Which of 10 crystals that contain germanium has an effective electron mass of 0.56 mₑ, within 0.01 mₑ? We calculated the effective electron mass with GLLB-SC in GPAW, one candidate at a time. The crystal structures had previously been relaxed with r2SCAN. Earlier calculations provide the minimum direct gap for all candidates, as summarised below.

| candidate | structure | minimum direct gap (eV) |
|---|---|---|
| HfGe5N8 | R-3m | 2.00 |
| Ge3N4 | Fd-3m | 3.58 |
| GeC3O8 | C2 | 7.10 |
| Ge2Bi2Se5 | Cm | 0.97 |
| ZrSi2GeO8 | C2/m | 5.88 |
| Si2GeO6 | C2/c | 6.61 |
| Si11GeN16 | P1 | 6.91 |
| Ba6SiGeO10 | I-42m | 6.00 |
| Mg2SiGeN4 | Pc | 5.91 |
| Ge4SnTe4Se | Cm | 0.82 |

Earlier results establish a tendency within crystals that contain germanium: those with a larger minimum direct gap mostly have a larger effective electron mass. The candidates were chosen with this in mind.

For HfGe5N8, the first candidate, the calculation yields 0.18 mₑ.

Since the result is too low, ZrSi2GeO8, whose minimum direct gap is larger at 5.88 eV, was calculated next, giving 0.47 mₑ.

A straight line through the two most recent results meets the target at a minimum direct gap near 7.08 eV. The nearest remaining candidate, GeC3O8 with 7.10 eV, gives 0.99 mₑ.

Linear estimation from the two most recent results points to a minimum direct gap of about 6.09 eV. Among the remaining crystals, Ba6SiGeO10, with 6.00 eV, is closest and gave 0.56 mₑ.

With the tolerance met, this crystal is identified as the one sought.